Here the goal is a band gap of 1.86 eV for AlCuAsCl (R3m), within 0.02 eV, and the setting to vary is biaxial strain in the (0001) plane. All runs use HSE03 in VASP. All calculations start from structures already relaxed with PBEsol. Settings other than -2.4, -1.2, 0, +1.2 and +2.4 % could not be run, so only those values are covered.

First try: −1.2 %, which gives 1.99 eV. To see which way to go from a value that is too high, a second run at +1.2 % is needed. It gives 2.15 eV. Drawing a straight line through the last two points puts the target near −3.1 %. At −2.4 %, the closest setting available, the result is 1.87 eV. Close enough: the result is within tolerance, and three runs were needed in total.